### Target volume per atom for C (diamond): a search over the pressure

I looked for the pressure at which the volume per atom of C (diamond) reaches 5.48 Å³, within 0.01 Å³, by calculating it with PBEsol in VASP 6.6.1. Only 0, 4, 8, 12 and 16 GPa can be used as settings.

The first run, at 0 GPa, gives 5.62 Å³. At this point the result was too high. It is known that pressure lowers the volume per atom, so the next run used 4 GPa and gave 5.58 Å³. The change was in the right direction but too small. Going further, to 12 GPa, gives 5.48 Å³. This falls within the tolerance, which ends the search after three runs.

The following table gives the complete sequence of runs described above.

| pressure (GPa) | volume per atom (Å³) |
|---|---|
| 0 | 5.62 |
| 4 | 5.58 |
| 12 | 5.48 |